Our search covers 13 crystals that contain iron. The target is a formation energy of -0.201 eV/atom with a tolerance of 0.020 eV/atom. Each step is one calculation with PBE in GPAW. Each candidate comes with a known mean atomic mass, as listed here.

| candidate | structure | mean atomic mass (u) |
|---|---|---|
| Fe2NiRuB2 | Fmm2 | 48.85 |
| FePdB | Cm | 57.69 |
| Fe5Ni | Cmmm | 56.32 |
| Fe2PdPt | Pmmm | 103.30 |
| FeCu | I4_1/amd | 59.70 |
| Fe7Ni | C2/m | 56.20 |
| Fe5CuSe6 | R-3 | 68.05 |
| AlFe3Co4 | Im-3m | 53.78 |
| Fe2As | P-62m | 62.20 |
| Fe2CuAuBi2 | P-4m2 | 131.69 |
| Li6FeCl8 | Fm-3m | 25.41 |
| Fe3Co2Pd | Cmmm | 65.30 |
| Zn2FeRu3Pb2 | I4mm | 113.03 |

We can make use of earlier results for crystals that contain iron. In those, the mean atomic mass and the formation energy mostly rise together, so a higher mean atomic mass points to a higher formation energy. The search opens with Fe2PdPt, whose formation energy turns out to be -0.146 eV/atom. We are above the target, so the next crystal should have a lower mean atomic mass. Fe3Co2Pd fits, with 65.30 u, and gives 0.023 eV/atom. For Fe3Co2Pd the value went the wrong way, although the rule of thumb said otherwise. The mean atomic mass alone does not decide the outcome, and we continue. We are above the target, so the next crystal should have a lower mean atomic mass. AlFe3Co4 fits, with 53.78 u, and gives -0.193 eV/atom. The result lies within the tolerance, so we have found the crystal we wanted after three runs.